### On the effective hole mass of crystals of space group R-3 and the search for a target value

Among 11 crystals of space group R-3, we seek one with an effective hole mass of 0.77 mₑ within 0.06 mₑ. The effective hole mass is calculated for one candidate at a time with PBEsol in GPAW 26.7.0.

The band gap of each candidate, known from earlier calculations, is listed below.

| candidate | band gap (eV) |
|---|---|
| InTlB2O6 | 1.69 |
| CaZnC2O6 | 4.04 |
| Si3GeO8 | 2.85 |
| Na2WSnO6 | 2.86 |
| CaCdC2O6 | 3.55 |
| LuScB2S6 | 1.56 |
| Ca3MgTe8 | 1.58 |
| WSeO6 | 1.39 |
| CaHgC2O6 | 2.18 |
| LiNbS3 | 0.89 |
| TaNbAg2O6 | 1.34 |

Earlier results for crystals of space group R-3 show that those with a larger band gap mostly also have a larger effective hole mass. This tendency guides the choice of candidates.

For the first candidate, Si3GeO8, the calculation yields 1.45 mₑ.

The value lies above the target. The next candidate, InTlB2O6, has a smaller band gap of 1.69 eV and gives 1.45 mₑ.

The result being too high, the search proceeds to LiNbS3, whose band gap of 0.89 eV is smaller. It returns 0.79 mₑ.

Accordingly, this is the crystal in question, and the search ends here.